We search 13 crystals that contain silicon for a minimum direct gap of 6.44 eV, within 0.20 eV, using TPSS calculations in VASP, one candidate after another. Structures were not relaxed with the method used here but earlier, with PBE. Known in advance is the mean atomic mass of each candidate, as listed here:

| candidate | structure | mean atomic mass (u) |
|---|---|---|
| TiSi3C4 | P3m1 | 22.52 |
| SiO2 | P3_221 | 20.03 |
| ZrSiO4 | F-43m | 30.55 |
| TiSiC2 | P6_3mc | 24.99 |
| SiSnSe4 | P2 | 77.11 |
| Si3N4 | Fd-3m | 20.04 |
| Si14GeSn | P-4m2 | 36.53 |
| SiC | R3m | 20.05 |
| HfSi3C4 | P3m1 | 38.85 |
| SnSiO4 | P2 | 35.13 |
| SiGe | P3m1 | 50.36 |
| SiO2 | P6_322 | 20.03 |
| HfSiC2 | P6_3mc | 57.65 |

Earlier results for crystals that contain silicon show that those with a higher mean atomic mass mostly have a smaller minimum direct gap, and this guides the choice.

Starting with SnSiO4, the result is 2.93 eV. That is too low, so the next candidate should have a lower mean atomic mass: SiO2 (P3_221), with 20.03 u. It gives 6.31 eV. Since the result lies within the tolerance, the search is over and this crystal is the one sought.